**Strain along [001] under uniaxial stress as a control on the density of Ti5MoN6 (C2/m)**

At which strain along [001] under uniaxial stress would the density of Ti5MoN6 (C2/m) come to 6.194 g/cm³, within 0.007 g/cm³? We answered this with PBEsol runs in VASP. The available runs covered -3.6, -2.4, -1.2 and 0 % and no other settings.

The search began at -3.6 %, with a result of 6.285 g/cm³. -1.2 % came next and gave 6.214 g/cm³. It was chosen because the value had been too high and stretching a crystal usually lowers its density. Following a straight line through the previous two runs to about -0.5 %, we ran at the nearest setting, 0 %, and obtained 6.181 g/cm³. No available setting reached the target of 6.194 g/cm³ within the tolerance. It lay between the results for the neighbouring settings -1.2 % and 0 %, of which 0 % was closer at 6.181 g/cm³. Drawing a straight line between the two gave about -0.5 %.

All runs are collected in the following table in the order they were carried out.

| strain (%) | density (g/cm³) |
|---|---|
| -3.6 | 6.285 |
| -1.2 | 6.214 |
| 0 | 6.181 |